At which strain along [110] under uniaxial stress does the mean nearest-neighbour distance of Al2AsP (P-4m2) come to 2.4125 Å, to within 0.0004 Å? Calculations with PBEsol in VASP are used to find out. Only the settings -1, 0, +1 and +2 % can be run.

The first run, at 0 %, gives 2.4068 Å.

The current result is too low. Since stretching a crystal usually moves its atoms apart, the next run uses +2 %, on the side this indicates. It gives 2.4124 Å. This meets the target of 2.4125 Å within the tolerance, and the search stops here.